### Finding a crystal with a given mean nearest-neighbour distance among crystals of space group Pmm2

This section identifies which of 13 crystals of space group Pmm2 has a mean nearest-neighbour distance of 2.039 Å, within 0.040 Å. We calculated candidates one by one with PBE in VASP. Below, the candidates are listed with their known mean atomic mass.

```
candidate,mean atomic mass (u)
CoPtSi2,77.55
FeCoNi2PdPt3,115.48
SnGeSiC,57.86
BaTi2PbO6,53.63
BaHf2SnO6,70.90
TiVGe2,61.02
TaReMo2P4,85.37
ZrTiSi2O8,26.94
TaMo3As4,96.06
ZrHClO,35.92
HfSnPb2O6,80.76
Ti2NbAl5,40.44
GaInBiP,106.12
```

Among crystals of space group Pmm2, a higher mean atomic mass mostly goes with a larger mean nearest-neighbour distance, according to earlier results. This trend guided the search.

The first candidate is TaReMo2P4. Its mean nearest-neighbour distance is 2.466 Å.

The value is too high. The next candidate, BaTi2PbO6, has a lower mean atomic mass of 53.63 u and gives 2.026 Å.

Its value matches 2.039 Å within the tolerance, so this crystal is the one we looked for.